Adjustment of biaxial strain in the (0001) plane to set the band gap of MoSe2 (P6_3/mmc)

The aim was to find the biaxial strain in the (0001) plane at which the band gap of MoSe2 (P6_3/mmc) reached 0.67 eV, within 0.01 eV. This was answered with LDA calculations in Quantum ESPRESSO. Only the settings -2, -1, 0, +1 and +2 % were available for the runs.

A first run at 0 % gave 0.70 eV.
The result exceeded the target, but a single run gave no direction. A second run at -1 % gave 0.74 eV.
The last two runs, joined by a straight line, met the target near +0.7 %. The next run used +1 %, as near as was available, and gave 0.67 eV.
The value lay within the tolerance, which ended the search.